GaIn3TeSe3 (P3m1): the share of Ga replaced by Al that gives a chosen band gap

Calculations with PBE0 in the unnamed plane-wave code are used to find the share of Ga replaced by Al that brings the band gap of GaIn3TeSe3 (P3m1) to 1.80 eV, within 0.01 eV. Before these calculations, the structures were relaxed with PBE+D3(BJ). Calculations can be done at 0, 33.3, 66.7 and 100 % and at no other setting.

At 0 %, the first run gives 1.77 eV. A value that is too low at the outermost setting leaves a single direction open. The search therefore continues with 66.7 % and obtains 1.90 eV. Since the target falls between the results at 0 % and 66.7 %, a run at 33.3 %, which lies between the two, comes next and gives 1.84 eV. The search ends without a setting within the tolerance. Between 0 % and 33.3 %, which are adjacent, the result crosses 1.80 eV, and 0 % comes closest with 1.77 eV. Interpolating linearly between them gives roughly 14 %.